This section looks for the isotropic strain at which the pressure of CoPdO2 (R-3m) comes to 13 GPa (to within 2 GPa). The calculations use r2SCAN in the unnamed plane-wave code. Runs are possible at -3.53, -3.19, -1.51, +1.13 and +1.4 % and at no other settings.

We begin at -3.19 %, which gives 29 GPa. As things stand the result is too high. We know that compressing the lattice raises the pressure, and this points towards +1.13 %. That setting gives -7 GPa. A linear estimate from the last two runs puts the target at roughly -1.27 %. We therefore run at -1.51 %, the closest available setting, and obtain 12 GPa. This is within the tolerance of the target, and the search is complete.